**Finding the shear strain between [001] and [110] that gives NiSi2 (fluorite) a chosen mean nearest-neighbour distance**

Goal: a mean nearest-neighbour distance of 2.3299 Å for NiSi2 (fluorite), within 0.0010 Å, by choosing the shear strain between [001] and [110]. Method: PET-OMat-S, run in UPET 0.3.1. Runs are available only at 0, +1.8, +3.6 and +5.4 %.

The first run, at +1.8 %, gives 2.3443 Å. The value lies above the target. One point does not fix the direction. So we try 0 % next, which gives 2.3510 Å. A linear estimate from the last two runs points to about +5.7 %. The closest setting we can use is +5.4 %. The result there is 2.3297 Å. This falls within the tolerance. No further runs are needed.

All runs so far are collected below in the order in which they were carried out.

```
strain (%),mean nearest-neighbour distance (Å)
1.8,2.3443
0,2.3510
5.4,2.3297
```